The task is to find which of 11 crystals that contain arsenic comes to a bulk modulus of 26.24 GPa, allowing 3.00 GPa. The candidates are calculated with PBE in VASP 6.6.1, one at a time. For each candidate, the mean nearest-neighbour distance has been calculated before, and the values are given in the table below.

| candidate | mean nearest-neighbour distance (Å) |
|---|---|
| AlInSbAs (Pm) | 2.612 |
| Li2TaAsO6 (P4/m) | 1.968 |
| NaMgAs (P6_3/mmc) | 2.824 |
| NiAs2 (Pa-3) | 2.406 |
| AlIn4As4P (R3m) | 2.588 |
| Al5GaAs3P3 (Pmm2) | 2.417 |
| Al3GaIn2As6 (P3m1) | 2.515 |
| Al4AsP3 (Cm) | 2.392 |
| GaAlAs2 (R3m) | 2.484 |
| GaIn3Bi2As2 (P-4m2) | 2.740 |
| BaZnAsF (P4/nmm) | 2.632 |

For crystals that contain arsenic, previous calculations suggest that a larger mean nearest-neighbour distance usually goes together with a smaller value of the bulk modulus. The search made use of this trend. For the first candidate, Al5GaAs3P3, the calculated bulk modulus is 73.81 GPa. The result lies above the target, so GaIn3Bi2As2 is tried next, as its mean nearest-neighbour distance is larger (2.740 Å). It gives 39.50 GPa. This is too high, so the next candidate has a larger mean nearest-neighbour distance: NaMgAs, with 2.824 Å. It gives 26.52 GPa. This matches the target of 26.24 GPa within the tolerance, so the search among the crystals ends here.